### Finding a crystal with a given surface energy among films that contain tin

The task: find one of 12 films that contain tin whose surface energy is 1.259 J/m², within 0.060 J/m². We calculate candidates one by one with MACE-MPA-0 in MACE 0.3.16.

Here is the mean nearest-neighbour distance of each candidate, as known from earlier calculations.

| candidate | crystal structure | film | mean nearest-neighbour distance (Å) |
|---|---|---|---|
| ZnSn2O5(001) | Cmcm | 5.2 Å | 1.99 |
| Si2Sn(110) | I4/mmm | 7.1 Å | 2.65 |
| SnSiO4(100) | P-42_1m | 6.7 Å | 1.80 |
| Nb8Sn(110) | I4/mmm | 13.9 Å | 2.85 |
| Ni3CuSn2(001) | Immm | 12.8 Å | 2.56 |
| CoSn(10-10) | P6/mmm | 6.1 Å | 2.53 |
| Sn4PbSe5(100) | I4/mmm | 6.5 Å | 2.87 |
| CuAg2Sn(100) | Pmn2_1 | 4.6 Å | 2.77 |
| Sc2Ni2Sn(100) | P4/mbm | 7.1 Å | 2.60 |
| CeSn3(111) | Cu3Au type | 8.2 Å | 3.20 |
| K2SnTe3(001) | Cmce | 8.8 Å | 3.03 |
| Cs2SnI4Br2(110) | Imm2 | 20.6 Å | 3.06 |

Earlier results for films that contain tin show that those with a larger mean nearest-neighbour distance mostly have a lower surface energy. We use this to guide the choice.

The search begins with K2SnTe3(001), at a surface energy of 0.128 J/m². This is too low. So we pick a crystal with a smaller mean nearest-neighbour distance: CoSn(10-10), with 2.53 Å. It gives 1.394 J/m². Too high. Sc2Ni2Sn(100) has a larger mean nearest-neighbour distance, 2.60 Å. Its result is 1.296 J/m². This is the crystal we are looking for, so the search ends.